**Searching crystals that contain manganese for a target volume per atom**

Among 14 crystals that contain manganese, the aim is to find one with a volume per atom of 16.240 Å³, within 0.600 Å³, by calculating the volume per atom with PBE in the unnamed code for one candidate after another.

The following table gives the known mean atomic mass of each candidate.

| candidate | structure | mean atomic mass (u) |
|---|---|---|
| Eu2MnCrAs4 | Imm2 | 88.8 |
| LaMn2Ir2As12 | C2/m | 90.1 |
| MnFe2Ni5 | Pmmm | 57.5 |
| MnNi6Se8 | Fm-3m | 69.3 |
| MnAl2Ni | P4/mmm | 41.9 |
| MnAl2Cu | P4/mmm | 43.1 |
| Ti2MnNiO6 | R3 | 30.5 |
| MnCdTe2 | I-42d | 105.6 |
| Mn2Al2CoNiSi2 | P-4m2 | 42.2 |
| MnCr2AuO4 | C2/m | 52.5 |
| MnS | I-4m2 | 43.5 |
| MnFeCo | I4mm | 56.6 |
| SrMnBiAs | I4/mmm | 106.6 |
| MnFe2Ni9 | Cmmm | 57.9 |

Since earlier results for crystals that contain manganese show a higher mean atomic mass mostly going with a larger volume per atom, the candidates are chosen accordingly.

The first candidate is Mn2Al2CoNiSi2, and its volume per atom comes out as 11.296 Å³. The value falls short, so the choice falls on a higher mean atomic mass: MnFe2Ni9 (57.9 u) yields 11.214 Å³. Here the rule of thumb fails: MnFe2Ni9 moved the result away from the target, and the mean atomic mass is clearly not all that counts. The search proceeds. Since the result is too low, the next candidate has a higher mean atomic mass. This is MnNi6Se8, at 69.3 u, and it gives 16.658 Å³. Since this is within the tolerance of the target value, this crystal is the one that was looked for, found after three runs.